### Which of the crystals of space group Pmm2 reaches the wanted phonon-limited resistivity at 300 K

This search goes through 10 crystals of space group Pmm2 to find a phonon-limited resistivity at 300 K of 19.9 μΩ cm, within 1.0 μΩ cm. One candidate is calculated at a time, using PBEsol in the unnamed code.

Known values of the Drude plasma energy, from earlier calculations, are listed for each candidate below.

```
candidate,Drude plasma energy (eV)
PtIrWMo,5.45
Al2CuAg,6.11
InAu3,7.54
Mo2SiC,4.45
Au3Pd,6.71
TaMoN2,4.80
PtRhMo2,5.90
CuPtMo2,4.59
VWSiC,3.47
CuAu3,8.17
```

The search relies on a trend seen in earlier results for crystals of space group Pmm2. Those with a higher Drude plasma energy mostly have a lower phonon-limited resistivity at 300 K.

PtRhMo2 is calculated first. The result is 10.5 μΩ cm. Since the value is too low, PtIrWMo is chosen next for its lower Drude plasma energy, 5.45 eV. It gives 11.8 μΩ cm. That is too low, so the next candidate has a lower Drude plasma energy: TaMoN2, with 4.80 eV. It gives 20.4 μΩ cm. This is the crystal the search was aiming for.